Finding the biaxial strain in the (001) plane at which SmPtSi3 (I4mm) has a desired mean nearest-neighbour distance

Using VASP 6.6.1 with PBE, we searched for the biaxial strain in the (001) plane that brought the mean nearest-neighbour distance of SmPtSi3 (I4mm) to 2.5509 Å, within a tolerance of 0.0005 Å. Only the settings -1.5, -1, -0.5 and 0 % were available for the calculations.

A first calculation was performed at 0 % and yielded 2.5600 Å. The value obtained so far was too high. Since stretching a crystal usually moves its atoms apart, the search moved to −1 %, which gave 2.5537 Å. A straight line through the last two runs reached the target at about −1.44 %. The nearest available setting, −1.5 %, gave 2.5506 Å. This met the target of 2.5509 Å within the tolerance, completing the search after three runs.